Calculations with r2SCAN, run in VASP, are made one candidate at a time to find which of 15 crystals of space group Pmm2 reaches a mean nearest-neighbour distance of 2.712 Å, within 0.020 Å.

Each candidate is listed here with its mean atomic mass, which needs no new calculation.

| candidate | mean atomic mass (u) |
|---|---|
| La2Pt2SiGe | 128 |
| NiRu3 | 90 |
| In4CuAg3 | 106 |
| Al4As2PN | 38 |
| ScCuTeO | 63 |
| WMoSiGe | 95 |
| Ti2TaNbCu2Ru2 | 87 |
| W2SiGe | 117 |
| CdAu2GeTe4 | 136 |
| Zn2Cd2TeSe2S | 84 |
| SiGe7 | 67 |
| SiGe2SnO8 | 35 |
| Ag6SnSb | 111 |
| ZrMoSi2 | 61 |
| Al5GaSb5As | 74 |

The choice here is guided by earlier results for crystals of space group Pmm2: a higher mean atomic mass mostly comes with a larger mean nearest-neighbour distance. First in line is ScCuTeO, with a calculated value of 2.195 Å. The value falls short of the target, so the next choice is W2SiGe, whose mean atomic mass is higher at 117 u. Its result is 2.523 Å. The result lies below the target. The next candidate therefore has a higher mean atomic mass: CdAu2GeTe4, at 136 u, which gives 2.695 Å. This crystal is the one that was looked for, and the search ends here.